Identifying a crystal among crystals of two elements with a required refractive index

This brief records a search among 11 crystals of two elements for a refractive index of 2.07 (tolerance 0.02). Each candidate is calculated in turn with the unnamed plane-wave code at the PBEsol level.

Values of the minimum direct gap, known from earlier calculations, are listed for all candidates below.

```
candidate     structure  minimum direct gap (eV)
CaF2              P-62m                     7.00
BaCl2              Pnma                     4.88
Si3N4             I-43d                     4.14
LiCl          rock salt                     6.35
GeO2               Pbcn                     1.90
Li2S       antifluorite                     4.21
SrO2             I4/mmm                     2.75
CaC2               C2/m                     2.58
MgO            wurtzite                     3.36
La2O3              Ia-3                     3.59
BaO2             I4/mmm                     2.06
```

The selection is guided by a trend seen in earlier results for crystals of two elements: those with a larger minimum direct gap tend to have a lower refractive index.

The search starts with Li2S, and the result is 1.99. Since the value falls short of the target, the next candidate has a smaller minimum direct gap. This is La2O3 (3.59 eV), which yields 2.08. This candidate satisfies the target within the tolerance, which completes the search after two runs.